This search runs through 8 crystals that contain cobalt, one PBE0 calculation in VASP at a time, until a band gap of 2.0 eV, within 0.1 eV, turns up. The atomic positions and cell shapes are relaxed beforehand with PBEsol.

We already know the mean atomic mass for all candidates. Here are the values.

```
candidate      structure  mean atomic mass (u)
Cs4NaLiCo2F12        R3m                    45
Cs2NaCoF6           R-3m                    46
KCoO2               R-3m                    33
CoSbS              P2_13                    71
LiCoO2              R-3m                    24
Li2CoCl4            Cmmm                    31
NaCoO2              R-3m                    28
CoGe               P2_13                    66
```

Among crystals that contain cobalt, a higher mean atomic mass mostly goes with a smaller band gap, according to earlier results. The search uses this to pick its next candidate. Cs2NaCoF6 goes first, with a band gap of 4.7 eV. Too high. We turn to CoSbS, whose mean atomic mass is higher at 71 u, and obtain 2.0 eV. That matches the target of 2.0 eV, and the search ends after two runs.